For NiCu4AgSn2 (Pm), runs with PBEsol in VASP were used to locate the biaxial strain in the (010) plane that gives a density of 9.40 g/cm³ ± 0.01 g/cm³. The search is restricted to the computed settings, namely -0.8, 0, +0.8 and +1.6 %.

At -0.8 %, the initial calculation yields 9.62 g/cm³.

As stretching a crystal usually lowers its density, and the value obtained so far was too high, the search continued with 0 %. The result was 9.55 g/cm³.

A straight line through the last two runs reaches the target at about +1.71 %. The nearest available setting is +1.6 %, which gives 9.40 g/cm³.

With 9.40 g/cm³ at +1.6 %, the target of 9.40 g/cm³ is met. In total, three runs were required.